# Selecting from crystals of space group Cm by minimum direct gap

This brief records a search among 9 crystals of space group Cm for a minimum direct gap of 2.8 eV (tolerance 0.1 eV). Each candidate is calculated in turn with VASP at the PBE level. The geometries were not optimised in these runs but taken from relaxations performed with PBEsol.

Known values of mean atomic mass for the candidates are listed in the following table.

| candidate | mean atomic mass (u) |
|---|---|
| HfSiC2 | 58 |
| AlGa3O6 | 33 |
| AlGaIn3P5 | 60 |
| SiGeN2O | 29 |
| AlGaIn3N5 | 51 |
| MgZnO2 | 30 |
| GaAl3N4 | 26 |
| AlGaIn3As5 | 82 |
| Zn5Se2S3 | 58 |

For crystals of space group Cm, previous results indicate that the minimum direct gap is mostly smaller where the mean atomic mass is higher. The choice of candidates is guided accordingly. The search starts with AlGaIn3As5, and the result is 0.2 eV. The result is too low, so a crystal with a lower mean atomic mass is taken next: AlGaIn3N5, with a mean atomic mass of 51 u. It gives 0.4 eV. The value lies below the target. Moving to a lower mean atomic mass, the next choice is SiGeN2O (mean atomic mass: 29 u), with the result 3.5 eV. A straight line through the last two results puts the target at a mean atomic mass of about 34 u. Of the remaining candidates, AlGa3O6 comes closest (33 u), and it gives 2.8 eV. With this result inside the tolerance, the crystal is identified and the search stops.